This search goes through 8 crystals that contain antimony one at a time, calculating the density with PBE+D4 in CP2K, until one reaches 5.3 g/cm³ within 0.1 g/cm³. Each candidate's mean atomic mass, already known, is given below.

| candidate | structure | mean atomic mass (u) |
|---|---|---|
| Al2SbP | P-4m2 | 51.7 |
| AlGaIn3Sb5 | Cm | 105.0 |
| K5Sr2Sb3 | I4/mmm | 73.6 |
| Sb2Te2Se | R3m | 115.5 |
| Ca4Sb2O | I4/mmm | 60.0 |
| Ga6Sb3AsP2 | Pmm2 | 76.7 |
| Ga2SbAs | P-4m2 | 84.0 |
| B2SbP | P-4m2 | 43.6 |

Going by earlier results for crystals that contain antimony, candidates with a higher mean atomic mass should mostly have a higher density, so the choice is made on that basis.

1. For K5Sr2Sb3, the first candidate, the density is 2.9 g/cm³.
2. Too low. A higher mean atomic mass should help, so AlGaIn3Sb5 (105.0 u) comes next, giving 5.3 g/cm³.

This is the crystal sought, so the search ends here.